Search over 11 crystals of space group I-4 for a volume per atom of 13.51 Å³, within 0.80 Å³. Method: PET-OMat-S. Program: UPET 0.3.1. One candidate per run. The mean atomic mass is known for all candidates and is given here.

| candidate | mean atomic mass (u) |
|---|---|
| Si2GeSnN4 | 37.94 |
| CuSO4 | 26.60 |
| Al2CuAgTe4 | 91.97 |
| In2HgS4 | 79.78 |
| Si4SnC5 | 29.11 |
| NaLaW2Se8 | 96.78 |
| HfMo2SiO8 | 43.87 |
| MgAg2SiTe4 | 97.32 |
| MgCu2SnTe4 | 97.56 |
| ZnCu2SiS4 | 43.60 |
| SnSiO4 | 35.13 |

Earlier results for crystals of space group I-4 show that a higher mean atomic mass mostly goes with a larger volume per atom. This guides the choice.

The first candidate is ZnCu2SiS4. Its volume per atom is 18.35 Å³. Too high, so the search moves to a lower mean atomic mass. CuSO4 has 26.60 u and gives 13.83 Å³. That matches 13.51 Å³. Search done after two runs.